Finding the isotropic strain that gives BN (zinc blende) its desired band gap

Calculations with PBE, performed in the unnamed code, are used to locate the isotropic strain at which BN (zinc blende) has a band gap of 4.52 eV, within 0.01 eV. Calculations are available only at the following settings: -5.06, -4, -1.83 and 0 %.

Starting at 0 % gives a value of 4.46 eV.

Since the first run already used an extreme setting and its result came out too low, there was no choice about the direction of the next step. That step was -4 %, with a result of 4.58 eV.

Drawing a straight line through the last two points places the target near -2.0 %. The run is made at -1.83 %, the nearest possible setting, and returns 4.52 eV.

The result falls within the tolerance, which concludes the search.